The aim was to find the biaxial strain in the (0001) plane for which ZnGeN2 (R-3m) has an elastic constant C13 of 112.85 GPa, to a tolerance of 2.00 GPa. Calculations were carried out with PBEsol in Quantum ESPRESSO. Runs are available at -2.4, -1.2, 0, +1.2 and +2.4 % and at no other settings.

The search started at +2.4 %, where the value obtained was 80.71 GPa. The result at the limiting setting was too low, which left a single direction open for the search. The value obtained with 0 % was 95.15 GPa. A straight line through the last two points reaches the target at about -2.9 %. The nearest available setting is -2.4 %, which gave 112.99 GPa. The result is within the tolerance, and no further runs were needed. In total the search took three runs.